The question here is the biaxial strain in the (001) plane at which GeS2 (I-42d) attains a band gap of 4.30 eV, within 0.01 eV, and it is answered by calculations with HISS in the unnamed code. Runs could be performed at -1.5, 0, +1.5 and +3 % and at no other settings.

Starting at 0 %, the value obtained is 4.34 eV.

Since the value is too high and a single run gives no direction, a second one follows at +1.5 %, yielding 4.38 eV.

By a linear estimate from the last two runs, the target lies at about −1.5 %. At −1.5 %, the nearest setting available, the value is 4.30 eV.

That result is within the tolerance, and no further runs were needed.

The runs described above are collected in the table below, in the order in which they were carried out.

| strain (%) | band gap (eV) |
|---|---|
| 0 | 4.34 |
| 1.5 | 4.38 |
| −1.5 | 4.30 |